This search runs through 13 films that contain lead, one calculation at a time, until one has an ionisation energy of 4.788 eV, within 0.050 eV. All calculations use LDA in CP2K. The crystal structures used here had been relaxed beforehand with a different method, PBE.

The starting point is the band gap of each candidate, which earlier calculations have already supplied:

```
candidate,crystal structure,film,band gap (eV)
K2Pb2SbP(11-20),P3m1,4.4 Å,0.781
PbS(10-10),P6_3mc,10.7 Å,0.639
SiGe2Pb(010),Cm,4.2 Å,0.433
TiSnPb2O6(010),Amm2,16.0 Å,1.918
Ge3SnPb2(100),I-4m2,4.5 Å,0.415
Pb2SeS(110),P4mm,9.2 Å,0.826
CdPbTeSe(11-20),R3m,6.5 Å,1.515
Sn4PbSe5(100),I4/mmm,8.6 Å,0.765
Si3PbC4(11-20),P3m1,8.1 Å,0.254
PbSeO3(001),P2_1/m,6.4 Å,3.567
SnPb4Se5(11-20),R-3m,4.4 Å,1.261
SiPbC2(11-20),P3m1,3.4 Å,0.709
ZrTiPb2O6(010),Amm2,16.1 Å,2.287
```

For films that contain lead, earlier results suggest a useful rule: where the band gap is larger, the ionisation energy is mostly higher too. This helps decide which candidate to try.

The calculation for PbSeO3(001), the first candidate, gives 6.153 eV.

Too high, so we move to a smaller band gap. The choice is CdPbTeSe(11-20), whose band gap is 1.515 eV, and its result is 5.154 eV.

Following a straight line through the latest pair of results gives a band gap of about 0.763 eV. At 0.765 eV, Sn4PbSe5(100) is the closest candidate left, and it gives 4.863 eV.

Joining the last two results with a straight line points to a band gap near 0.572 eV. The closest remaining candidate is PbS(10-10), at 0.639 eV, which yields 5.202 eV.

The rule of thumb does not hold for PbS(10-10), whose result moved away from the target. Other things besides the band gap matter, so the search continues. To bring the value down toward the target, we take Si3PbC4(11-20), with a smaller band gap of 0.254 eV. Its result is 4.445 eV.

A linear estimate from the two latest results suggests a band gap of roughly 0.428 eV. Among those not yet tried, SiGe2Pb(010) is nearest, with 0.433 eV. Its result is 4.790 eV.

The value now falls within the accepted range around the target, so this is the crystal the search was after.